Finding the biaxial strain in its plane that gives CrGeTe3 (single layer) the wanted ionisation energy

Task: find the biaxial strain in its plane at which the ionisation energy of CrGeTe3 (single layer) reaches 5.46 eV, within 0.02 eV. Each trial is an r2SCAN calculation in GPAW 26.7.0. Structures were not relaxed with the method used here but earlier, with PBE. Keep in mind that calculations are possible at 0, +1, +2 and +4 % only.

The first run, at 0 %, gives 5.20 eV.

Since the starting setting was an extreme one and its result came out too low, the search can only move in one direction. Trying +1 % gives 5.33 eV.

From a linear estimate based on the last two runs, the target lies near +2.0 %. The closest setting we can use is +2 %, giving 5.45 eV.

The target of 5.46 eV is now met within the tolerance, and the search is complete.